# Finding the biaxial strain in the (010) plane that gives HfTa2Si6 (C222) a set mean nearest-neighbour distance

The biaxial strain in the (010) plane is sought at which the mean nearest-neighbour distance of HfTa2Si6 (C222) comes to 2.6370 Å (tolerance 0.0020 Å). Method: PBE in GPAW 26.7.0. Runs can be made at 0, +0.8, +1.6 and +2.4 % only.

The first run, at 0 %, gives 2.6068 Å.
Because stretching a crystal usually moves its atoms apart, a value that is too low calls for +0.8 %. Result: 2.6185 Å.
Drawing a straight line through the last two results gives roughly +2.06 %. The closest setting, +2.4 %, yields 2.6381 Å.
This lies within the tolerance. Done after three runs.